Selecting among crystals that contain selenium by effective hole mass

Which of 10 crystals that contain selenium has an effective hole mass of 0.100 mₑ, within 0.010 mₑ? To answer this, the candidates are calculated one at a time with LDA in GPAW with local orbitals. These calculations start from structures relaxed with PBEsol. Below, the minimum direct gap of each candidate is given. All values stem from earlier calculations.

| candidate | minimum direct gap (eV) |
|---|---|
| CdPbSeS (R3m) | 0.818 |
| BeCd2PbSe4 (Pmm2) | 1.046 |
| MgBeCd2Se4 (Pmm2) | 1.246 |
| ZnBeCd2Se4 (Pmm2) | 0.976 |
| ZnCdSeS (R3m) | 0.970 |
| Ge2PbTe2Se (P3m1) | 0.509 |
| Al2In2SeS3 (Pm) | 1.708 |
| Ge2SnTe2Se (P3m1) | 0.361 |
| BeCdSeS (R3m) | 1.736 |
| MgCdSeS (R3m) | 1.443 |

For crystals that contain selenium, a larger minimum direct gap mostly goes with a larger effective hole mass. The search uses this as a guide.

1. First, ZnBeCd2Se4 is calculated. The result is 0.213 mₑ.
2. The result is too high. The next candidate is Ge2PbTe2Se, with a smaller minimum direct gap of 0.509 eV. It gives 0.098 mₑ.

That matches the target. No further crystal needs to be checked.